In this part I wanted to find out at which pressure the elastic constant C12 of BN (wurtzite) reaches 176.4 GPa, within 3.0 GPa. To answer this I ran calculations with PET-OMAD-S in UPET 0.3.1. I could only run the calculations at 0, 4, 8 and 16 GPa.

My first run, at 0 GPa, gave 162.0 GPa. I began with the extreme setting, but the value it gave was too low. All remaining settings lay on one side of it. With 4 GPa I obtained 177.9 GPa. That is close enough to the target of 176.4 GPa, and the search ended after two runs. From an interpolation between the runs, 176.4 GPa itself would be reached at about 3.62 GPa.